Target: a mean nearest-neighbour distance of 2.357 Å for Ni2SiGe (P2_1), to within 0.001 Å, by varying the biaxial strain in the (001) plane. Calculations were done with PBEsol in VASP. The settings open to us are limited to -0.5, 0, +0.5 and +1 %.

We started at 0 %, which gives 2.362 Å.

Because stretching a crystal usually moves its atoms apart, a result that is too high calls for a move towards -0.5 %. That run gives 2.357 Å.

That falls within the tolerance, which ends the search after two runs.